## Searching crystals of space group Cmme for a given volume per atom

We search 9 crystals of space group Cmme for a volume per atom of 20.86 Å³, within 0.20 Å³, calculating one candidate after another with PBE in the unnamed code.

The mean atomic mass of each candidate is already known and listed here.

| candidate | mean atomic mass (u) |
|---|---|
| FeAuSO | 75.2 |
| ZnCdCu2F8 | 38.1 |
| Al4CuAu | 61.4 |
| CuAgO | 62.5 |
| InCuO | 64.8 |
| InAuO | 109.3 |
| InAgO | 79.6 |
| Al4CuAg | 46.6 |
| InSn | 116.8 |

Earlier results for crystals of space group Cmme show that those with a higher mean atomic mass mostly have a larger volume per atom. We use this to choose the next candidate.

1. First up is FeAuSO, which gives 15.55 Å³.
2. That is too low, so the next pick has a higher mean atomic mass: InAuO, at 109.3 u. It gives 21.59 Å³.
3. Too high, which points to a lower mean atomic mass. InAgO, at 79.6 u, gives 20.76 Å³.

That matches the target 20.86 Å³ within the tolerance, so this is the crystal we wanted.